The task is to find the biaxial strain in the (0001) plane at which Mo2Se3S (P3m1) has a minimum direct gap of 1.31 eV, to within 0.04 eV. The calculations use r2SCAN+D3(BJ) in VASP 6.6.1. Keep in mind that runs are possible only at -3, -1.5, 0, +1.5 and +3 %.

At 0 %, the starting point, the result is 1.21 eV.

The result falls short of the target. To see which way to go, we make a second run at +3 %, giving 0.93 eV.

A linear estimate from the last two runs puts the target near −1.1 %. We run at −1.5 %, the closest available setting, and get 1.39 eV.

No available setting meets the target. The neighbouring settings −1.5 % and 0 % bracket 1.31 eV, yet neither result is within the tolerance. We keep −1.5 % as the closest, with 1.39 eV, and note that a straight line between the two results crosses 1.31 eV at about −0.8 %.